Target: an electron affinity of 3.90 eV, within 0.05 eV, among 12 films that contain gallium. Each candidate is calculated in turn using PBE in the unnamed code.

Below is the band gap of each candidate, taken from earlier calculations.

```
candidate              crystal structure                     film  band gap (eV)
GaInSe3(11-20)                       R3c                    3.4 Å           0.62
Ga3InN4(010)                          Cm                    8.3 Å           1.03
Al4GaAs4P(11-20)                     R3m                    6.0 Å           0.39
AlGa2P3(010)                        Imm2                   17.5 Å           1.14
AlGaCu2O4(11-20)                   P-3m1                    5.9 Å           0.97
Al2GaAs2P(010)                        Cm                    8.0 Å           1.22
AlGaIn3Sb3N2(010)                     Cm                    4.0 Å           1.48
AlGaPN(11-20)                        R3m                    3.5 Å           0.74
LaGaO3(11-20)                       R-3c                   11.2 Å           2.59
Al3GaInAs5(11-20)                    R3m                    4.1 Å           1.81
Al5GaAs6(10-10)                     P31m                   18.2 Å           1.30
Ga5In10Sb4As11(11-20)                  –  11 Å, Sb at the surface           0.60
```

The choice is guided by earlier results for films that contain gallium: where the band gap is larger, the electron affinity is mostly smaller.

1. Starting with Al3GaInAs5(11-20), the calculated electron affinity is 3.62 eV.
2. Too low, so the search moves to a smaller band gap and takes AlGaIn3Sb3N2(010), with 1.48 eV. The result is 3.61 eV.
3. The result for AlGaIn3Sb3N2(010) moved away from the target, against the rule of thumb, so the band gap is not all that counts. The search continues. As the value is below the target, AlGa2P3(010) is chosen next for its smaller band gap of 1.14 eV. It yields 4.35 eV.
4. A straight line through the last two results puts the target at a band gap of about 1.35 eV. Of those left, Al5GaAs6(10-10) comes nearest (1.30 eV) and gives 3.91 eV.

Close enough to 3.90 eV, so this crystal is the one looked for.